For AlInS3 (Cm), the strain along [010] under uniaxial stress was sought at which the calculated volume per atom equals 20.55 Å³ within 0.02 Å³. All runs used PBE+D3(BJ) in VASP. Only the settings -3, -2, -1 and 0 % were accessible in the calculations.

A value of 20.31 Å³ is obtained in the first run, at -3 %. Given that stretching a crystal usually gives it more volume, and that the value so far is too low, the next setting is -1 %. It gives 20.56 Å³. The result meets the target of 20.55 Å³ within the tolerance, which ends the search.